Screening crystals with the rock-salt structure for a target maximum zone-centre phonon frequency without LO shift

One candidate at a time, AM05 calculations in VASP 6.6.1 give the maximum zone-centre phonon frequency without LO shift of 10 crystals with the rock-salt structure, until one reaches 148.4 cm⁻¹ within 20.0 cm⁻¹.

Earlier calculations provide the mean nearest-neighbour distance for the candidates as follows.

| candidate | mean nearest-neighbour distance (Å) |
|---|---|
| NaBr | 2.9997 |
| CdS | 2.7087 |
| NaI | 3.2448 |
| NbC | 2.2203 |
| NiC | 2.0063 |
| KCl | 3.1759 |
| TiC | 2.1460 |
| SnS | 2.8729 |
| ZrC | 2.3330 |
| HfC | 2.2993 |

Among crystals with the rock-salt structure, a larger mean nearest-neighbour distance mostly goes with a lower maximum zone-centre phonon frequency without LO shift, according to earlier results. This guides the choice of candidates.

Calculation of NbC comes first and gives 546.4 cm⁻¹.

To lower the result, the search moves to a larger mean nearest-neighbour distance, choosing KCl (3.1759 Å). Its result is 123.0 cm⁻¹.

The linear estimate from the last two results is a mean nearest-neighbour distance of about 3.1186 Å. The closest remaining candidate is NaBr, with 2.9997 Å. It gives 125.1 cm⁻¹.

Since the value is below the target, a crystal with a smaller mean nearest-neighbour distance is chosen next. This is SnS, at 2.8729 Å, and it gives 37.9 cm⁻¹.

The result for SnS moved away from the target, against the rule of thumb, so mean nearest-neighbour distance is not all that counts. The search continues. To raise the result, the search moves to a smaller mean nearest-neighbour distance, choosing CdS (2.7087 Å). Its result is 135.2 cm⁻¹.

This crystal meets the target of 148.4 cm⁻¹, found after five runs.